The aim is the strain along [100] under uniaxial stress at which GaInSb2 (P-4m2) has a transverse strain of 0.368 %, within 0.060 %. Runs with PBEsol in VASP are used to find it. The available settings are limited to -2.4, -1.2, +1.2 and +2.4 %.

Starting at +2.4 % gives a value of -0.649 %.

So far the value was too low. The next setting, -1.2 %, lies on the side indicated by the fact that a crystal that is stretched in one direction usually shrinks across it. Its result was 0.337 %.

The target of 0.368 % is met within the tolerance, and the search is complete.